What pressure gives Sc3Si2N3O4 (I-4m2) the wanted lattice parameter a

I search for the pressure that gives Sc3Si2N3O4 (I-4m2) a lattice parameter a of 3.5325 Å (tolerance 0.0020 Å), calculating with MACE-MPA-0 in MACE 0.3.16. My calculations are restricted to 0, 2.5, 5, 7.5 and 10 GPa, so the answer has to come from those runs.

I start at 5 GPa, which gives 3.5190 Å. The value so far is too low. Since pressure usually shortens the lattice parameters, I moved to 0 GPa, which gives 3.5448 Å.

From a straight line through the last two runs the target should lie at about 2.4 GPa. At 2.5 GPa, the closest I can use, I get 3.5316 Å. That is inside the tolerance, and I need no further runs.